### Crystals that contain tungsten: search by Fermi velocity

The task is to find, among 8 crystals that contain tungsten, one with a Fermi velocity within 0.2 ×10⁵ m/s of 7.4 ×10⁵ m/s. Each candidate requires a separate PBEsol calculation in Quantum ESPRESSO. The atomic positions and cell shapes come from an earlier relaxation with r2SCAN.

The following table gives the known mean atomic mass of all candidates.

| candidate | mean atomic mass (u) |
|---|---|
| WMo (CsCl type) | 139.90 |
| ZrWC2 (Pmm2) | 74.77 |
| NbW2Mo (Pm) | 139.13 |
| NbWC2 (Pmm2) | 75.19 |
| HfWC2 (Pmm2) | 96.59 |
| VWC2 (Pmm2) | 64.70 |
| WMo (Cmmm) | 139.90 |
| TaWC2 (Pmm2) | 97.20 |

Among crystals that contain tungsten, a higher mean atomic mass has in earlier results mostly gone with a higher Fermi velocity. The choice of candidates follows this rule.

The first candidate is ZrWC2, with a Fermi velocity of 2.9 ×10⁵ m/s. Too low. Next: WMo (Cmmm), with a higher mean atomic mass (139.90 u). Result: 7.7 ×10⁵ m/s. A straight line through the last two results puts the target at a mean atomic mass of about 135.83 u. Of the crystals left, NbW2Mo comes nearest, with 139.13 u, and gives 7.5 ×10⁵ m/s. This crystal is the one sought, and the search ends after three runs.